Among 12 crystals of space group P4/mmm, one with a Debye temperature of 410.82 K, within 20.00 K, is sought. Candidates are calculated one at a time with PBEsol in the unnamed plane-wave code.

Each candidate's mean atomic mass is known beforehand and listed below.

```
candidate	mean atomic mass (u)
Al5CuWMo	59.78
Pt5Rh	179.72
ZnPbSeS	95.90
TaMo7	106.57
Al4Ni3Ru	48.13
TaCo2Cu	90.59
MgZr2P3Cl	47.88
Sr6SiGeO2	65.84
Y2Sc5AlN8	33.85
Ti2NiMo	62.59
Sc2AlN3	26.49
HfTaC2	95.87
```

In earlier results for crystals of space group P4/mmm, the Debye temperature is mostly lower where the mean atomic mass is higher. Candidates are chosen accordingly.

The first candidate is Sc2AlN3, with a Debye temperature of 954.97 K. The result is too high, so TaMo7 follows, with a higher mean atomic mass of 106.57 u. It yields 437.73 K. Too high, hence a higher mean atomic mass. Pt5Rh, at 179.72 u, gives 281.04 K. Search ended without a match after three runs. From the results and the search rule, the wanted crystal should have a mean atomic mass between 106.57 u and 179.72 u, but no untried candidate falls in that range. Closest result: TaMo7, at 437.73 K.